## Search among crystals of space group R3m for a given mean nearest-neighbour distance

Which of the 12 crystals of space group R3m has a mean nearest-neighbour distance of 1.96 Å, within 0.02 Å, is found by calculating candidates in turn with r2SCAN in VASP 6.6.1.

The table below gives the known mean atomic mass of each candidate.

| candidate | mean atomic mass (u) |
|---|---|
| GaHgSbS | 106 |
| Hg7Se3S4 | 126 |
| GaIn6SbAs6 | 95 |
| Zn2TeS | 73 |
| GaBSbP | 58 |
| AlGa2InSbAs3 | 78 |
| Ga5SbAsP3 | 64 |
| Zn2BeS3 | 39 |
| LaLuBiAs | 149 |
| ScAlN2 | 25 |
| AlTlAsP | 84 |
| Ti2TaMoC4 | 53 |

Earlier results for crystals of space group R3m show that those with a higher mean atomic mass mostly have a larger mean nearest-neighbour distance. This guides the choice of the next candidate.

We start with GaIn6SbAs6. The result is 2.62 Å. Since the value exceeds the target, we move to a lower mean atomic mass and take ScAlN2, whose mean atomic mass is 25 u. The result is 1.95 Å. This is the crystal that was looked for. The search took two runs.